Reaching a target maximum zone-centre phonon frequency without LO shift in AlB2N3 (P6_3mc) by varying the biaxial strain in the (0001) plane

The task is to find the biaxial strain in the (0001) plane that brings the maximum zone-centre phonon frequency without LO shift of AlB2N3 (P6_3mc) to 1248 cm⁻¹, within 1 cm⁻¹. Each run is an LDA calculation in VASP. Only the settings -0.5, 0, +0.5 and +1 % are open to us.

The starting point is -0.5 %. There the value is 1258 cm⁻¹. The first run used an extreme setting. Its value is too high. Only settings on one side remain. The next run uses 0 %. It gives 1255 cm⁻¹. A straight line through the last two runs reaches the target at about +1.17 %. The nearest available setting is +1 %. It gives 1248 cm⁻¹. The target was 1248 cm⁻¹. This result lies within the tolerance, so we stop after three runs.